Using VASP 6.6.1 with r2SCAN, we calculate the effective electron mass of 13 crystals that contain scandium, one at a time, until one reaches 0.36 mₑ within 0.02 mₑ. We start from the minimum direct gap of the candidates, as found in earlier calculations.

| candidate | structure | minimum direct gap (eV) |
|---|---|---|
| La2ScAlO6 | I4/m | 4.00 |
| ScAgTeS | I2_12_12_1 | 1.72 |
| Y2Sc2InN5 | C2/m | 1.61 |
| LaSc4InN6 | C2/m | 1.79 |
| Y3Sc2BN6 | P3m1 | 1.29 |
| ScIn2N3 | P-3m1 | 1.62 |
| Sc2AlInO6 | P-6m2 | 3.26 |
| ScAl2N3 | I-4m2 | 2.89 |
| ScAlGaInAs4 | Pm | 0.98 |
| Sc2AlIn3N6 | Pm | 2.22 |
| ScAlIn2N4 | R-3m | 2.27 |
| Sc2GeTe2Se2 | Imm2 | 0.72 |
| ScInS2 | R3m | 1.76 |

For crystals that contain scandium, earlier results suggest that the effective electron mass is mostly larger where the minimum direct gap is larger, and the search follows this trend.

1. The first result, for ScAlGaInAs4, is 0.12 mₑ.
2. Since the value falls short, we try ScAlIn2N4, whose minimum direct gap is larger at 2.27 eV. It gives 0.56 mₑ.
3. By a linear estimate the target lies at a minimum direct gap of about 1.68 eV. ScAgTeS (1.72 eV) is the nearest candidate left and gives 0.74 mₑ.
4. The result for ScAgTeS moved away from the target, against the rule of thumb, so the minimum direct gap is not all that counts. We continue the search. To bring the value down, the search moves to a smaller minimum direct gap and takes Y3Sc2BN6 (1.29 eV), which gives 0.28 mₑ.
5. Drawing a straight line through the latest two results gives a minimum direct gap of about 1.36 eV. We calculate Y2Sc2InN5 (1.61 eV) and obtain 0.37 mₑ.

This is the crystal we were after, which completes the search.